### Tuning the volume per atom of Si (diamond) by biaxial strain in the (001) plane

I ask at which biaxial strain in the (001) plane the volume per atom of Si (diamond) reaches 19.58 Å³, within 0.02 Å³, and answer it with Tersoff calculations in LAMMPS. For this question I am restricted to runs at -2.4, -1.6, -0.8 and 0 %.

A first calculation at 0 % yields 20.04 Å³. I next try -0.8 %, because the current value is too high and stretching a crystal usually gives it more volume. The run gives 19.88 Å³. On a straight line through the last two runs the target lies at about -2.30 %, so I go to -2.4 %, the nearest setting on offer. It gives 19.58 Å³. This meets the target of 19.58 Å³ within the tolerance, so no further run is needed.

The following table collects the runs I have described, kept in the order I ran them.

| strain (%) | volume per atom (Å³) |
|---|---|
| 0 | 20.04 |
| -0.8 | 19.88 |
| -2.4 | 19.58 |